Workflow record: band gap of PdPtSe2S2 (single layer) controlled by strain along a shortest lattice vector under uniaxial stress

At which strain along a shortest lattice vector under uniaxial stress would the band gap of PdPtSe2S2 (single layer) come to 1.21 eV, within 0.01 eV? This was determined by PBE calculations in VASP 6.6.1. Calculations could be carried out only at 0, +0.5, +1 and +1.5 %.

Starting at 0 %, the calculated value was 1.30 eV. A value that was too high came from the first run, which had used the setting at the end of the range. The search therefore continued with +1 % on the only side left, and this run gave 1.24 eV. Following a straight line through the last two points, the target was expected at about +1.50 %. The next run, at +1.5 %, gave 1.21 eV. This met the tolerance, and no further runs were needed. In total, three runs were made.

All runs were recorded in the following table in the sequence in which they were made.

```
strain (%)	band gap (eV)
0	1.30
1	1.24
1.5	1.21
```